Calculations with r2SCAN+D3(BJ) in GPAW 26.7.0 are made for one candidate at a time to find which of 12 crystals that contain zinc has a band gap of 3.237 eV to within 0.100 eV. Relaxation of the structures had been done separately with r2SCAN.

The mean atomic mass is already known for all candidates and is listed as follows.

| candidate | mean atomic mass (u) |
|---|---|
| MgZnSi2GeO8 (Cm) | 27 |
| Zn2CdSeS2 (P3m1) | 64 |
| Li6ZnS4 (P6_3mc) | 21 |
| CsZnAs3O6 (R3) | 47 |
| ZnCu2PbS4 (I-4) | 66 |
| Na6ZnSe2S2 (Cmc2_1) | 39 |
| Na6ZnSe4 (P6_3mc) | 47 |
| ZnInAsTe (R3m) | 96 |
| Zn3SeS2 (P6_3mc) | 57 |
| SrZn2Ge2 (I4/mmm) | 73 |
| Zn3Al2N4 (C2/c) | 34 |
| ZnCdHgS3 (P3m1) | 79 |

Earlier results for crystals that contain zinc show that those with a higher mean atomic mass mostly have a smaller band gap. This guides the choice of candidates.

The search begins with SrZn2Ge2, for which the result is 0.000 eV.

The value falls short of the target. Next is Li6ZnS4, which has a lower mean atomic mass (21 u). Result: 3.514 eV.

The last two results, joined by a straight line, point to a mean atomic mass of roughly 25 u. Next: MgZnSi2GeO8 (27 u), result 3.176 eV.

This crystal meets the target, and no further candidates need to be checked.